## Screening of crystals of space group I-4m2 for a wanted formation energy

A formation energy of -0.16 eV/atom, to within 0.01 eV/atom, is the aim of a search among 8 crystals of space group I-4m2. Candidates are calculated one at a time with AM05 in VASP 6.6.1.

Values of the volume per atom, obtained in earlier calculations, are given for each candidate in the following table.

```
candidate,volume per atom (Å³)
BaMgGa3,23.1
SnBi2Te4,34.5
GeBi2Te4,32.7
In3SbAs2,30.6
Ga3SbAs2,24.7
AlGa4P5,20.2
BaMgAl3,24.4
BaMgIn3,28.7
```

Earlier results for crystals of space group I-4m2 show that a larger volume per atom mostly goes with a higher formation energy. This is used to guide the choice.

1. The first candidate is AlGa4P5, for which a formation energy of -0.43 eV/atom is obtained.
2. This is too low, so a crystal with a larger volume per atom is taken next: In3SbAs2, with 30.6 Å³. It gives -0.15 eV/atom.

The target is met by this crystal, so no further candidates are examined.